Which strain along [010] under uniaxial stress brings the density of TaW2O8 (Amm2) to 8.38 g/cm³, give or take 0.01 g/cm³? The calculations below, done with PET-OMat-S in UPET, settle it. The available runs are at -0.8, 0, +0.8 and +1.6 %, and computing at any other setting was not possible.

The first run, at -0.8 %, gives 8.41 g/cm³. The value so far is too high. Since stretching a crystal usually lowers its density, the next setting to try is 0 %, which gave 8.37 g/cm³. That is within tolerance of the target, so the search stops here. Between the runs, an interpolation puts exactly 8.38 g/cm³ at roughly -0.200 %.